Finding a crystal with a set minimum direct gap among crystals that contain germanium

Which of 14 crystals that contain germanium reaches a minimum direct gap of 1.3 eV? A deviation of up to 0.1 eV is accepted. The candidates are calculated one after the other, using r2SCAN in VASP. Each crystal structure was first relaxed with PBE. The present values were calculated afterwards.

The candidates and their known mean atomic masses are as follows.

| candidate | mean atomic mass (u) |
|---|---|
| MgZn2GeO4 (P3m1) | 36 |
| ZrSiGe2O8 (P-1) | 33 |
| Ru2SiGe (P2_1) | 76 |
| Sr2Si2GeO8 (P4bm) | 33 |
| GeCO4 (F-43m) | 25 |
| Si2Ge3SnN8 (Pm) | 36 |
| Si4GeC5 (Cm) | 25 |
| GeTeO4 (Cmmm) | 44 |
| SiGeO4 (P6_3) | 27 |
| Si5Ge8Sn3 (Pmm2) | 67 |
| ZrSi2GeO8 (P2/m) | 29 |
| GeSnO4 (P-42_1m) | 43 |
| Ge2SnN4 (P2_1/m) | 46 |
| Ge2SnTe2Se (P3m1) | 100 |

Guide for the search: earlier results for crystals that contain germanium. In these, the minimum direct gap is mostly smaller where the mean atomic mass is higher.

1. Si4GeC5 is calculated first. It gives 2.4 eV.
2. Too high. The next pick is GeSnO4, whose mean atomic mass is higher, at 43 u. It gives 1.3 eV.

This crystal is the one sought. The search ends after two runs.